# Choosing the pressure to tune the volume per atom of Sr2CaF6 (Immm)

At which pressure does the volume per atom of Sr2CaF6 (Immm) reach 14.89 Å³, within 0.10 Å³? Calculations with SevenNet-l3i5 in SevenNet 0.13.0 answer this. No setting other than 0, 5, 10 and 15 GPa can be run.

First result: 14.18 Å³, at 10 GPa. Because pressure lowers the volume per atom, a result that is too low points to 0 GPa. That run gives 15.81 Å³. A straight line through the last two runs reaches the target near 5.6 GPa. The nearest available setting, 5 GPa, gives 14.89 Å³. The target, 14.89 Å³, is met within tolerance, and the search ends.